For Ti3CN2 (P-3m1), which share of N replaced by B gives a lattice parameter a of 3.0023 Å? Within 0.0010 Å is close enough. Calculations with GFN1-xTB in tblite will tell. We can only run the calculations at 0, 5.56, 12.5 and 25 %.

We start at 0 %. The result is 2.9866 Å.

The first setting was the outermost one available. Its value was too low. So the remaining choices all lie on one side. We try 12.5 % next and obtain 3.0028 Å.

This is within the tolerance, so the search ends.